**Finding a crystal with a chosen lattice parameter a among crystals of space group F-43m that contain sulfur**

Which of 9 crystals of space group F-43m that contain sulfur has a lattice parameter a of 10.2552 Å, within 0.1000 Å? To find out, the lattice parameter a was calculated for one candidate after another with PBE in CP2K. The following table lists the known mean atomic mass of each candidate.

```
candidate,mean atomic mass (u)
CrFeNi4S8,42.8
HfTeS,112.7
NiPdRh4S8,59.5
CaSO4,22.7
ZnSO4,26.9
InBSF4,33.4
SnTeS,92.8
MoTeS,85.2
NbTeS,84.2
```

In earlier results for crystals of space group F-43m that contain sulfur, the mean atomic mass and the lattice parameter a mostly rise together, with a higher mean atomic mass going with a larger lattice parameter a, and this guided the choice.

The first candidate is SnTeS, and its lattice parameter a comes out as 11.3016 Å.

As this is too high, a crystal with a lower mean atomic mass was needed, and NiPdRh4S8, at 59.5 u, gives 9.8888 Å.

The value is below the target, so the next candidate has a higher mean atomic mass. This is NbTeS (84.2 u), which gives 10.6958 Å.

The search therefore ended without a match. On the basis of the results so far and the rule guiding the search, the crystal being sought should have a mean atomic mass between 59.5 u and 84.2 u, yet none of the untried candidates falls within that range. The closest result was that of NiPdRh4S8, at 9.8888 Å.